Biaxial strain in the (11-20) plane as a route to a target band gap in SnPbTeS (R3m)

To find the biaxial strain in the (11-20) plane that brings the band gap of SnPbTeS (R3m) to 0.535 eV within 0.003 eV, runs with revPBE in SIESTA 5.4.2 are made at several settings. Runs could be performed at -1.2, 0, +1.2 and +2.4 % and at no other settings.

The first run, at 0 %, gives 0.519 eV. This is too low, and one run does not show which way to go, so a second run is made at +1.2 %. It gives 0.525 eV. Drawing a straight line through the last two results puts the target near +3.2 %, so the next run is at +2.4 %, the closest setting available. It gives 0.533 eV. That result is within the tolerance, and no further runs were needed.